Our target is a work function of 4.808 eV for VTe2 (CdI2 type), within 0.003 eV. We vary the number of layers and calculate each setting with optB86b-vdW in VASP 6.6.1. These calculations start from structures that we relax beforehand with PBE+D3(BJ). At present the workflow accepts just the settings 1, 2, 3 and 5 layers.

Our first run uses 2 layers and returns 4.793 eV.

We are below the target, but one result cannot show the direction. A second run at 3 layers gives 4.799 eV.

Still short of the target, we push further to 5 layers, which gives 4.806 eV.

This lies within the tolerance, and the search closes after three runs.